**Finding the strain along [0001] under uniaxial stress that gives B2SbAs (R3m) a target volume per atom**

We look for the strain along [0001] under uniaxial stress at which B2SbAs (R3m) has a volume per atom of 16.73 Å³, within 0.01 Å³, using RPBE calculations in VASP. Calculations are available only at the following settings: -0.75, 0, +0.75 and +1.5 %.

The first run, at 0 %, gives 16.53 Å³.

So far the result is too low. It is known that stretching a crystal usually gives it more volume. The search therefore continues with +1.5 % and obtains 16.73 Å³.

This lies within the tolerance of the target, so the search ends after two runs.